AlGa2InP4 (P-42m): mean nearest-neighbour distance against share of P replaced by N

Aim: find the share of P replaced by N at which AlGa2InP4 (P-42m) has a mean nearest-neighbour distance of 2.1610 Å, within 0.0200 Å. Method: r2SCAN, run in VASP 6.6.1. The choice is restricted to 0, 25, 50 and 75 %.

First run at 75 %: the result is 2.0207 Å. Since the first run sat at the edge of the available settings and its value was too low, the remaining settings all lie on one side. Of these, 50 % is tried next and gives 2.1040 Å. A straight line through the last two runs reaches the target at about 33 %. The nearest available setting, 25 %, gives 2.1662 Å. This lies close enough to the target of 2.1610 Å, and the search stops after three runs.